Our search covers 9 crystals of space group P-6m2. The target is a density of 9.252 g/cm³ with a tolerance of 0.100 g/cm³. Each step is one calculation with PBE in GPAW 26.7.0. The table below gives the mean atomic mass of each candidate, which is known in advance.

| candidate | mean atomic mass (u) |
|---|---|
| Ti4TeO3 | 45.88 |
| AlGaIn2O6 | 42.23 |
| Co5Pd | 66.85 |
| TaNbP2 | 83.95 |
| AlTl3 | 160.03 |
| AlGaIn2Se6 | 80.02 |
| Fe2BiP | 87.91 |
| TaCr5N6 | 43.75 |
| Zr2TaNbN4 | 64.04 |

A trend from earlier results guides the choice. Among crystals of space group P-6m2, those whose mean atomic mass is higher mostly have a density that is higher.

The first candidate is AlGaIn2Se6, which gives 5.222 g/cm³. The result falls short of the target. So we look for a higher mean atomic mass and take AlTl3, with 160.03 u. Its result is 9.465 g/cm³. That is too high, so next we pick a crystal with a lower mean atomic mass: Fe2BiP, at 87.91 u. It gives 9.279 g/cm³. The result lies within the tolerance, so we have found the crystal we wanted after three runs.